## Finding the strain along [0001] under uniaxial stress that gives SiC (R3m) a chosen transverse strain

We seek the strain along [0001] under uniaxial stress at which SiC (R3m) has a transverse strain of -0.06 %, to within 0.01 %, and we use r2SCAN in the unnamed code to find it. The setting must come from the list -1.6, -0.8, +0.8 and +1.6 %, as these are the only values at which a run is possible.

We start the search at +1.6 %, which gives -0.12 %. So far the value is too low. Given that a crystal that is stretched in one direction usually shrinks across it, the search turns to +0.8 %, where the calculation yields -0.06 %. This meets the target -0.06 % within the tolerance and ends the search after two runs.